This page records a search among 12 crystals of three elements for an effective electron mass of 0.39 mₑ, with a tolerance of 0.02 mₑ. Each candidate is calculated in turn with mBJ in VASP. Structures were not relaxed in these runs but taken from a prior relaxation with PBEsol. Earlier calculations give the following band gaps for the candidates.

```
candidate,structure,band gap (eV)
Na7LiO4,P-43m,5.2
Na2CaSe2,Ibam,4.1
NaH2N,Fddd,5.1
SnSiO4,I-4m2,3.9
Ge2As2O,Cmc2_1,1.0
ZnCd4Te5,R3m,1.8
SiSn3O8,R-3,2.6
MgZnTe2,P-4m2,2.7
ZnHgS2,P3m1,1.7
Si2SnC3,I-4m2,1.9
Rb3Ca2Cl7,I4/mmm,6.7
ScAgO2,R3m,3.0
```

Previous results for crystals of three elements point to a trend: a larger band gap mostly comes with a larger effective electron mass. The search follows this trend.

A first calculation, for Na2CaSe2, yields an effective electron mass of 0.42 mₑ.

Too high, then, so we look for a smaller band gap and pick SnSiO4 (3.9 eV). The result is 0.38 mₑ.

The target is reached with SnSiO4, at 0.38 mₑ. The search took two runs.